The task is to find which of 14 crystals of space group I4mm has a minimum optical phonon frequency of 41.2 cm⁻¹, give or take 6.0 cm⁻¹. Each candidate is calculated in turn with PBEsol, using the unnamed code. The table below gives the bulk modulus for each candidate, taken from earlier calculations.

```
candidate,bulk modulus (GPa)
TiAlRu,174.96
LaGa3Pt,99.36
Ga4Bi3Sb,45.36
SrCuGe3,72.68
BaTa2Al2Pb3O12,184.31
TiWGe,197.70
MgGa3Pt,86.18
TaNbMoC3,336.74
WSiGe,210.75
Nb2VCN2,318.32
SrRhGe3,90.65
CaZn3Ga,64.71
YScInN3,177.63
Nb2V2Si4As3P,167.77
```

For crystals of space group I4mm, earlier results suggest a useful rule: where the bulk modulus is higher, the minimum optical phonon frequency is mostly higher too. This helps decide which candidate to try. First in line is YScInN3, with a result of 96.6 cm⁻¹. To bring the value down toward the target, we take SrCuGe3, with a lower bulk modulus of 72.68 GPa. Its result is 95.3 cm⁻¹. The last result lies above the target, which calls for a lower bulk modulus. The candidate Ga4Bi3Sb, at 45.36 GPa, yields 45.1 cm⁻¹. The value now falls within the accepted range around the target, so this is the crystal the search was after.